## Search for a target longitudinal speed of sound among crystals that contain cobalt

We search 10 crystals that contain cobalt for a longitudinal speed of sound of 4.16 km/s, allowing a tolerance of 0.10 km/s. Each candidate is treated individually with UPET 0.3.1 at the PET-OMat-S level.

Earlier calculations provide the mean nearest-neighbour distance for every candidate, as summarised in the following table.

```
candidate             mean nearest-neighbour distance (Å)
Co4Ni3Cu (P-4m2)                                   2.4627
Fe4Co5NiRu2 (I4/mmm)                               2.5032
AlCo4Si3Ge4 (I-42m)                                2.3686
ZrCo6Si4Ge2 (P3m1)                                 2.3846
Al2CoNi (P2_1)                                     2.4024
HfCo2Si (P4/mmm)                                   2.4869
CoNiRu2Si8 (Cm)                                    2.3399
TiCo2Si2 (I4/mmm)                                  2.3398
CoNiAu2Sn4 (P2/m)                                  2.6416
ZrCo2Si2 (I4/mmm)                                  2.3735
```

The choice of the next candidate is informed by earlier results for crystals that contain cobalt, in which the longitudinal speed of sound tends to be lower where the mean nearest-neighbour distance is larger. Calculation of the longitudinal speed of sound of TiCo2Si2, the first candidate, gives 6.91 km/s. The value lies above the target. The next candidate, CoNiAu2Sn4, has a larger mean nearest-neighbour distance of 2.6416 Å and gives 3.74 km/s. With the result too low, Fe4Co5NiRu2 is selected for its smaller mean nearest-neighbour distance (2.5032 Å). Its calculated value is 5.25 km/s. Based on the results obtained so far and the rule guiding the search, the desired crystal would be expected to have a mean nearest-neighbour distance between 2.5032 Å and 2.6416 Å. None of the remaining candidates falls within this interval, so the search concludes without a match after three runs. The closest result was that of CoNiAu2Sn4, at 3.74 km/s.